For WO3 (P2_1/c), the biaxial strain in the (001) plane is adjusted until the calculated band gap lies within 0.02 eV of 1.83 eV. All runs use PBEsol in VASP. Only the settings -0.75, 0, +0.75 and +1.5 % can be computed.

Starting at 0 %, the result is 1.71 eV. Too low. With one point the direction is undetermined, so the next run is at -0.75 %: 1.82 eV. The tolerance is met, and no further runs are needed. The search took two runs.